# Finding a crystal with a chosen transverse speed of sound among crystals of three elements

Among 16 crystals of three elements, a crystal is sought whose transverse speed of sound is 2.985 km/s, within 0.100 km/s. Each candidate is calculated in turn with PBEsol, using the unnamed plane-wave code. From earlier calculations, the candidates have the following values of mean nearest-neighbour distance.

```
candidate,mean nearest-neighbour distance (Å)
Sc2ZnO4 (spinel),2.04
YGaPt2 (P6_3/mmc),2.69
Zn3Te2Se (P3m1),2.53
B4PN3 (P-43m),1.66
Li2PtO2 (Immm),1.95
ZrCuN2 (P3m1),2.00
V2GaC (R3m),2.17
RuOs3P8 (C2/m),2.27
Hf2TiC3 (P-3m1),2.24
PdPtSi2 (Pmn2_1),2.42
GaInO3 (R32),2.03
Al2AsP (P-4m2),2.40
Al2HgTe4 (P-42m),2.67
NbVMo (I4mm),2.67
Ca4Bi2O (I4/mmm),2.68
Na2PbO2 (P2_12_12_1),2.22
```

The choice is guided by earlier results for crystals of three elements: in these, a larger mean nearest-neighbour distance mostly accompanies a lower transverse speed of sound. Starting with RuOs3P8, the result is 4.269 km/s. This is too high, so a crystal with a larger mean nearest-neighbour distance is taken next: PdPtSi2, whose mean nearest-neighbour distance is 2.42 Å. It gives 2.733 km/s. By a linear estimate from the last two results, the target corresponds to a mean nearest-neighbour distance of about 2.40 Å. The nearest remaining candidate is Al2AsP, at 2.40 Å. It gives 3.723 km/s. The search ends here without a match. On the results so far and the rule guiding the search, the sought crystal should have a mean nearest-neighbour distance between 2.40 Å and 2.42 Å, but none of the untried candidates falls in that range. The nearest result was that of PdPtSi2, at 2.733 km/s.